# Finding the biaxial strain in the (001) plane that gives NaBr (rock salt) the volume per atom I want

The question is at which biaxial strain in the (001) plane the volume per atom of NaBr (rock salt) reaches 26.0 Å³, within 0.1 Å³, and PBEsol calculations in GPAW are used to find it. Only 0, +1.5, +3 and +4.5 % are available as settings for the runs.

At +3 %, the first result is 27.3 Å³.

The value so far is too high, and since stretching a crystal usually gives it more volume, the next setting to try is 0 %, which gives 26.0 Å³. This is close enough to the target of 26.0 Å³, and the search ends after two runs.